The question is which of 12 crystals that contain lutetium has a mean nearest-neighbour distance of 1.91 Å, within 0.03 Å. I calculated the mean nearest-neighbour distance one candidate at a time with PET-OMat-S+D3(BJ) in UPET 0.3.1.

These are the candidates and their mean atomic mass, which I already had.

```
candidate	mean atomic mass (u)
LuNiBi (half-Heusler)	147.55
LuCrO3 (Pnma)	54.99
LuYAl2O6 (Fm-3m)	41.38
La3LuN4 (Pm-3m)	80.97
LuF3 (P-3m1)	57.99
LuTa2InO8 (P2)	64.97
Lu2O3 (P-3m1)	79.59
CsLuCl4 (P4_2/nmc)	74.95
LaLuTa2O8 (C2)	66.98
Lu2HgS4 (spinel)	96.97
LuScAl2O6 (P-3m1)	36.99
LuN (rock salt)	94.49
```

For crystals that contain lutetium, earlier results show that those with a higher mean atomic mass mostly have a larger mean nearest-neighbour distance, so I used that to guide the choice.

I began with LuTa2InO8. Its mean nearest-neighbour distance comes out at 1.97 Å. This is too high, so a crystal with a lower mean atomic mass is next: LuF3, with 57.99 u. It gives 2.19 Å. That result for LuF3 goes against the trend, so the mean atomic mass alone doesn't decide it. I continued from this point. Since the value is too high, the next choice is LuScAl2O6, whose mean atomic mass is lower at 36.99 u. The result is 1.92 Å. This crystal is the one I was searching for.